## A crystal with a given volume per atom among crystals of space group Cmc2_1

The task is to find, among 9 crystals of space group Cmc2_1, a crystal whose volume per atom is 33.86 Å³ within 0.60 Å³. Each candidate is calculated in turn with PBE, using the unnamed plane-wave code. The table below lists the mean atomic mass of every candidate, known beforehand.

| candidate | mean atomic mass (u) |
|---|---|
| BeCd2S3 | 55.0 |
| ScB2P3 | 26.6 |
| SiO2 | 20.0 |
| PbO2 | 79.7 |
| YAl2N3 | 30.8 |
| In2Te2O | 100.2 |
| Mg2GeN3 | 27.2 |
| Ga2InAs3 | 79.8 |
| Be2CdO3 | 29.7 |

The choice of candidate rests on a trend from earlier results for crystals of space group Cmc2_1. Those with a higher mean atomic mass mostly show a larger volume per atom.

For the first candidate, SiO2, the result is 8.32 Å³. The result is too low. With a higher mean atomic mass of 79.8 u, Ga2InAs3 is next and gives 25.54 Å³. The value falls short of the target. A crystal with a higher mean atomic mass is next, In2Te2O with 100.2 u, and it gives 33.61 Å³. This is the crystal sought. It was found after three runs.